Problem: which of 13 crystals that contain aluminium has a volume per atom of 14.7 Å³, within 0.5 Å³? The volume per atom is calculated for one candidate at a time with PBE in CP2K.

The table gives the known mean atomic mass of the candidates.

```
candidate,structure,mean atomic mass (u)
LaLuAl2O6,I-42m,46.4
AlMoSi,P3_212,50.3
AlW,P4/mmm,105.4
AlAg,R-3m,67.4
YAl2InO6,R32,35.4
HfAl,Cmcm,102.7
BaAl4,I4/mmm,49.1
Al4CoNi3,R3,42.9
AlB3P4,P-43m,22.9
ScAlBi2,R3m,122.5
Al2Co2Cu,P3m1,47.1
Ga3AlAs4,Pm-3m,67.0
ZnAl6In3,P1,57.2
```

For crystals that contain aluminium, a higher mean atomic mass mostly goes with a larger volume per atom, as earlier results show. We use this to choose.

We begin with Al2Co2Cu and obtain 13.3 Å³. To bring the value up, the next candidate has a higher mean atomic mass: AlMoSi (50.3 u). It returns 14.4 Å³. That result matches the target of 14.7 Å³, and the search stops after two runs.